# Screening crystals that contain titanium for a chosen density

We now ask which of 12 crystals that contain titanium has a density of 5.217 g/cm³, within 0.200 g/cm³, calculating the density for one candidate at a time with PET-OMat-S in UPET 0.3.1.

We already know the mean atomic mass of all the candidates, and it is given in the following table.

```
candidate            mean atomic mass (u)
TiNbS4 (P2_1/c)                      44.8
TiW3N2 (Imm2)                       104.6
Hf2Ti2AlN3 (P-3m1)                   65.2
TiCo3Ni3W (Pmm2)                     73.1
ZrTiO4 (P-4m2)                       33.8
TiMnCo4Sn2 (P4/mmm)                  72.0
ZrTiGe2 (Pmmn)                       71.1
Ti3Nb2N5 (Immm)                      39.9
HfTi2TaSi4 (Pmm2)                    70.9
Ti4NiPt3Ge4 (R3m)                    93.8
ZrHf2TiO8 (P2)                       52.0
Zr2HfTiN4 (Cm)                       58.1
```

Earlier results for crystals that contain titanium show that those with a higher mean atomic mass mostly have a higher density, and this guides our choice among the candidates.

For the first candidate, HfTi2TaSi4, the density comes to 7.429 g/cm³. As the last result is too high, we pick Zr2HfTiN4, whose mean atomic mass of 58.1 u is lower, and find 8.421 g/cm³. Against the rule of thumb, the result for Zr2HfTiN4 moved away from the target, so the mean atomic mass alone does not settle the matter. We proceed with the next step. Since the result is too high, ZrTiO4 comes next. Its mean atomic mass of 33.8 u is lower. The calculation gives 5.171 g/cm³. Since this is within the tolerance of the target, this crystal is the one we were looking for.